### A target electron affinity among films that contain phosphorus

Which of 15 films that contain phosphorus has an electron affinity of 4.201 eV, within 0.100 eV? We calculated the electron affinity one candidate at a time with PBEsol in GPAW 26.7.0.

Earlier calculations provide the mean nearest-neighbour distance for the candidates, as summarised in the table.

| candidate | crystal structure | film | mean nearest-neighbour distance (Å) |
|---|---|---|---|
| Al5InP6(010) | Cm | 11.7 Å | 2.36 |
| AlTlAsP(11-20) | P3m1 | 8.2 Å | 2.43 |
| K4ZnAsP(11-20) | R3m | 8.5 Å | 2.77 |
| In4AsP3(010) | Cm | 4.2 Å | 2.49 |
| In4AsPN2(100) | – | 8 Å, As at the surface | 2.22 |
| InB2P3(100) | Imm2 | 6.8 Å | 2.04 |
| AlB3As2P2(010) | Cm | 3.4 Å | 1.96 |
| BaCdPF(100) | P4/nmm | 4.3 Å | 2.53 |
| Na3AlP2(001) | Ibam | 9.0 Å | 2.58 |
| CdGeP2(110) | I-42d | 6.1 Å | 2.35 |
| In2SbP(11-20) | P3m1 | 4.4 Å | 2.56 |
| BP(110) | zinc blende | 11.2 Å | 1.93 |
| BaSrPI(11-20) | R3m | 6.9 Å | 3.04 |
| TaPO5(100) | P4/nmm | 6.5 Å | 1.64 |
| AlP(11-20) | wurtzite | 5.8 Å | 2.33 |

The choice is guided by earlier results for films that contain phosphorus, in which a larger mean nearest-neighbour distance mostly came with a smaller electron affinity.

A first calculation for In4AsPN2(100) yields an electron affinity of 4.317 eV. The result exceeds the target, so the next choice was AlP(11-20), with its larger mean nearest-neighbour distance of 2.33 Å. It gives 4.560 eV. With AlP(11-20) the value moved the wrong way, so the mean nearest-neighbour distance is not the only factor at work, and we carried on with the remaining candidates. Since the result is too high, we chose In4AsP3(010), whose mean nearest-neighbour distance is larger at 2.49 Å, and obtained 3.647 eV. The last two results, taken on a straight line, call for a mean nearest-neighbour distance near 2.39 Å, and the best match remaining, Al5InP6(010) with 2.36 Å, gives 4.527 eV. A linear estimate from the last two results points to a mean nearest-neighbour distance of about 2.41 Å. Among those left, AlTlAsP(11-20) (2.43 Å) is closest, with a result of 4.173 eV. This is within the tolerance, so the crystal sought has been found after five runs.